At which biaxial strain in the (0001) plane does the strain normal to the plane of PtMoTe4 (P-6m2) reach 2.6 %, within 0.2 %? Calculations with rev-vdW-DF2 in VASP answer this. Calculations are available only at the following settings: -2, -1, +1 and +2 %.

Our starting point is +2 %, which gives -2.0 %. The value so far is too low. Since a crystal that is stretched in a plane usually gets thinner across it, the next setting should lie on the side this indicates, so we try -1 %. It gives 1.2 %. A straight line through the last two runs reaches the target at about -2.3 %. The nearest available setting is -2 %, which gives 2.6 %. The result lies within the tolerance, so no further runs are needed.